For Nb4MoN5 (R-3m), we look for the pressure that gives a volume per atom of 10.30 Å³, accepting a deviation of 0.03 Å³. The runs are done with the unnamed code at the r2SCAN level. No settings other than 0, 5, 10 and 20 GPa can be used for a run.

We begin with 0 GPa, which yields 10.61 Å³. Known from physics: pressure lowers the volume per atom. With the current value too high, the search moves to 5 GPa and obtains 10.45 Å³.

From a linear estimate through the two most recent runs, the target should lie at about 9.7 GPa. The next run is at 10 GPa, the nearest available setting, and gives 10.31 Å³. This lies within the tolerance around the target of 10.30 Å³, so the search ends after three runs.